# Searching crystals of three elements for a target density

Which of 16 crystals of three elements has a density of 9.5 g/cm³, within 0.2 g/cm³? The density is calculated with LDA in the unnamed code for one candidate at a time. Each candidate's mean atomic mass is known in advance and appears in the following table.

| candidate | structure | mean atomic mass (u) |
|---|---|---|
| Mg4Ag3Au | Im-3m | 77.22 |
| IrRu3O8 | P2/m | 51.95 |
| ZrTiO4 | Cmmm | 33.85 |
| MgBe2N2 | P-3m1 | 14.07 |
| Zr3Nb3C4 | P3m1 | 60.04 |
| Pb3TeSe2 | C2/m | 151.19 |
| CaTiF6 | Fm-3m | 25.24 |
| Ta2Te3Se | P3m1 | 137.28 |
| MgBe2As2 | P-3m1 | 38.43 |
| W2SeS3 | P3m1 | 90.47 |
| MoSiGe | I4mm | 65.55 |
| Nb4CN3 | P3m1 | 53.21 |
| NiAuSn8 | C222 | 120.53 |
| Ti2AlMo | Heusler | 54.67 |
| ZnCdSe2 | R3m | 83.93 |
| PbSbS2 | P6_3/mmc | 98.27 |

Within crystals of three elements, earlier results link a higher mean atomic mass to a higher density in most cases. The candidates are chosen accordingly. For NiAuSn8, the first candidate, the calculation gives 8.8 g/cm³. This result is too low, so the next candidate has a higher mean atomic mass: Ta2Te3Se, with 137.28 u. It gives 9.6 g/cm³. The target of 9.5 g/cm³ is met by Ta2Te3Se at 9.6 g/cm³. In total, two runs were needed.